Using r2SCAN-L in VASP 6.6.1, we search for the biaxial strain in the (110) plane at which the in-plane stress of TiS2 (Fd-3m) equals 1.128 GPa within 0.200 GPa. The available runs cover -2, -1, +1 and +2 %, and no other settings.

We start at +2 % and get 2.184 GPa.
At this point the result is too high, and more stretching needs more tensile stress. The search therefore continues with -1 %, which yields -1.186 GPa.
Fitting a straight line through the last two runs gives about +1.1 % for the target. The next run is therefore at +1 %, the nearest available setting, and gives 1.123 GPa.
This lies within the tolerance of the target, so no further runs are needed.